For ZnAl2 (P-3m1), which biaxial strain in the (0001) plane brings the maximum zone-centre phonon frequency without LO shift to 266.59 cm⁻¹? We accept a result within 0.80 cm⁻¹. Calculations are done with PET-OMAD-S, using UPET. Only -3, -2, -1 and 0 % can be used as settings.

The search begins at 0 %, where the value is 281.13 cm⁻¹. The first run used the setting at one end of the range, and its value came out too high. Only settings on one side remain, so -2 % is next. It gives 271.55 cm⁻¹. The last two runs define a straight line. It meets the target at roughly -3.0 %. At -3 %, the nearest setting, we get 266.07 cm⁻¹. This meets the target of 266.59 cm⁻¹. The search took three runs.